Calculations with PBEsol in GPAW 26.7.0 are used to find a biaxial strain in the (0001) plane for ZnHgSeS (R3m). At that setting, the volume per atom should equal 23.840 Å³ within 0.030 Å³. Calculations are available only at the following settings: -1, -0.5, 0, +0.5 and +1 %.

The first setting is +0.5 %. It gives 23.999 Å³.

So far the result is too high. It is known that stretching a crystal usually gives it more volume. The search therefore moves to 0 %. The value there is 23.856 Å³. This is within the tolerance. No further run is needed.